**Finding the biaxial strain in the (001) plane that gives SiO2 (rutile) a chosen isotopically pure lattice thermal conductivity at 300 K**

Using PET-MAD-S 1.6 in UPET 0.3.1, we will search for the biaxial strain in the (001) plane at which the isotopically pure lattice thermal conductivity at 300 K of SiO2 (rutile) comes to 58.2 W/(m K), allowing a deviation of 1.0 W/(m K). You cannot pick any value you like here. Runs are possible at -0.8, 0, +0.8 and +1.6 %, and at no other settings.

The first calculation, at 0 %, gives 76.4 W/(m K).

That is too high. With only one run, we do not yet know which way to go, so a second run is made at +1.6 %. It gives 57.6 W/(m K). That is within the tolerance of the target, so the search is finished.